**ZrHfN2 (P4/mmm): choosing the strain along [100] under uniaxial stress to reach a target Fermi velocity**

This section describes a search: at which strain along [100] under uniaxial stress does the Fermi velocity of ZrHfN2 (P4/mmm) come to 10.199 ×10⁵ m/s, within 0.004 ×10⁵ m/s? The calculations were done with PBEsol, using VASP. Only the settings -2, -1, 0, +1 and +2 % can be computed, and the search is restricted to these values.

The search begins at 0 %, with a result of 10.189 ×10⁵ m/s.

This is too low, and one run does not tell us which way to go, so a second run is made at +2 %. It gives 10.140 ×10⁵ m/s.

The direction was wrong. Going to the other side, to −1 %, gives 10.211 ×10⁵ m/s.

No setting reaches the target of 10.199 ×10⁵ m/s within the tolerance. The neighbouring settings −1 % and 0 % give results on either side of it, but neither is close enough. The closest is 0 %, with 10.189 ×10⁵ m/s. A straight line between the two results reaches the target at about −0.5 %.